## Which of the crystals that contain nickel has the required maximum atomic spin moment

Among 9 crystals that contain nickel, we seek one whose maximum atomic spin moment is 0.820 μB, to within 0.090 μB. Each candidate is calculated in turn with PBE, using VASP 6.6.1. Earlier work has established the density of states near the Fermi level of all candidates. The values are as follows.

| candidate | structure | DOS within 0.2 eV of the Fermi level (states/eV per atom) |
|---|---|---|
| CsNi2Se2 | I4/mmm | 1.1 |
| Fe2NiPt | P2/m | 0.9 |
| NiPt | C2/m | 1.5 |
| FeNi2Pt | C2/m | 1.3 |
| NiPdPt2 | Pmmm | 1.6 |
| TiTaNi4 | F-43m | 1.4 |
| Co2NiPt | P4/mmm | 1.0 |
| Mn3NiPdPt | Pmm2 | 0.5 |
| CoNi2Cu2 | I4/mmm | 1.3 |

Earlier results for crystals that contain nickel show that those with a higher density of states near the Fermi level mostly have a smaller maximum atomic spin moment. This guides the choice of the next candidate.

1. The first calculation, for Co2NiPt, yields a maximum atomic spin moment of 1.806 μB.
2. Too high a value calls for a higher density of states near the Fermi level. The next candidate is CoNi2Cu2, at 1.3 states/eV per atom, and it yields 1.702 μB.
3. This is too high, so a crystal with a higher density of states near the Fermi level is taken next: NiPt, with a density of states near the Fermi level of 1.5 states/eV per atom. It gives 0.758 μB.

This meets the requirement, and the search is complete after three runs.